This record follows a search through 10 crystals that contain zinc for a shear modulus of 17 GPa, within 1 GPa. Each candidate is calculated in turn with PBEsol, using VASP. For each candidate, the formation energy from earlier calculations is as follows.

```
candidate            formation energy (eV/atom)
ZnSiO3 (Imm2)                            -2.203
Zn3BeS4 (P-43m)                          -0.869
Zn3CdSeS3 (Pm)                           -0.718
BaZn2P2 (I4/mmm)                         -0.669
MgZnAsI (P3m1)                           -0.413
Zn2HgS3 (R3m)                            -0.566
ZnPb2TeSe2 (I4/mmm)                      -0.372
MgZnCd2S4 (Cm)                           -0.849
MgZn2CdTe4 (Cm)                          -0.481
Zn2Hg2TeS3 (P3m1)                        -0.350
```

Among crystals that contain zinc, a higher formation energy has mostly gone with a lower shear modulus in earlier results. We use this to pick the next candidate.

Starting with MgZnCd2S4, we obtain 20 GPa. The result lies above the target, so the search moves to a higher formation energy. BaZn2P2, at -0.669 eV/atom, gives 34 GPa. The rule of thumb fails for BaZn2P2, whose result lies further from the target. So the formation energy is not the only thing that counts. We continue the search. Since the result exceeds the target, the next choice is Zn2Hg2TeS3, whose formation energy of -0.350 eV/atom is higher. It yields 17 GPa. So this is the crystal that was looked for, and no further candidates need to be checked.